Finding a crystal with the wanted band gap among crystals that contain indium

The question is which of 14 crystals that contain indium has a band gap of 1.294 eV, within 0.080 eV. I calculated candidates one at a time using HSE06@PBE in GPAW 26.7.0. All structures come from an earlier relaxation with rev-vdW-DF2. Known mean atomic mass of the candidates:

```
candidate   structure  mean atomic mass (u)
GaInBr2Cl2       C2/m                    69
ZnIn2S4        P6_3mc                    60
GaInSe2          P3m1                    86
InAlN2           P3m1                    42
InPO3             R3m                    39
In2NCl         Pmn2_1                    70
GaIn7TeSe7       P3m1                    97
In2BrCl          Amm2                    86
GaInBN3          Cmcm                    40
GaInBN3        P6_3/m                    40
InB2N3       P6_3/mcm                    30
GaInS2         I4/mcm                    62
In2SeS          P-6m2                    85
Ga3In2BN6         P-6                    44
```

Earlier results for crystals that contain indium show that those with a higher mean atomic mass mostly have a smaller band gap. I used this to guide the choice.

I started with InPO3, which gives 1.964 eV.

Since the result is above the target, I picked ZnIn2S4, with a higher mean atomic mass of 60 u. Its result is 1.239 eV.

That is close enough to 1.294 eV, so the search ends with this crystal.